Problem: at which pressure does the lattice parameter c of AlGa3In2P6 (Cm) reach 6.94 Å, to within 0.01 Å? We answer this with r2SCAN calculations in VASP 6.6.1. Keep in mind that calculations are available only at 0, 3, 6 and 9 GPa, so the answer has to be one of these settings.

The calculation at 0 GPa comes out at 7.00 Å. So far the result is too high. Recall that pressure usually shortens the lattice parameters. Following that, we try 3 GPa next and obtain 6.94 Å. With 6.94 Å at 3 GPa, we are within the tolerance, so the search ends here.